Among 12 crystals that contain lanthanum, find one with a maximum zone-centre phonon frequency without LO shift of 540.0 cm⁻¹ to within 30.0 cm⁻¹. Each candidate needs its own PET-MAD-S 1.6 calculation in UPET 0.3.1. Below is the mean nearest-neighbour distance for each candidate. These values come from earlier calculations.

| candidate | structure | mean nearest-neighbour distance (Å) |
|---|---|---|
| La2MgTlAg4 | P4/mmm | 3.112 |
| La3Pb7 | Cmmm | 3.356 |
| La2AlAs3 | P-6m2 | 2.932 |
| LaH2 | fluorite | 2.457 |
| La3Sc3Zn2C2 | P-4m2 | 2.537 |
| La2Be3Sb4 | P-6m2 | 2.576 |
| LaPt2Sn | P4/mmm | 3.040 |
| LaVN2F2 | Imma | 1.885 |
| La2Br3F3 | P-6 | 2.727 |
| LaAlPb | I4_1md | 2.930 |
| LaSe | rock salt | 3.051 |
| LaYMgOs | F-43m | 3.125 |

Among crystals that contain lanthanum, a larger mean nearest-neighbour distance mostly goes with a lower maximum zone-centre phonon frequency without LO shift. We use this to choose the next candidate. Our first choice is LaH2. The calculation gives 933.0 cm⁻¹. This is above the target. Next comes LaAlPb, whose mean nearest-neighbour distance is larger: 2.930 Å. It gives 302.7 cm⁻¹. The last two results, joined by a straight line, point to a mean nearest-neighbour distance of roughly 2.752 Å. Next: La2Br3F3 (2.727 Å), result 338.7 cm⁻¹. This is below the target. Next comes La3Sc3Zn2C2, whose mean nearest-neighbour distance is smaller: 2.537 Å. It gives 519.1 cm⁻¹. The search ends here. This crystal is the one.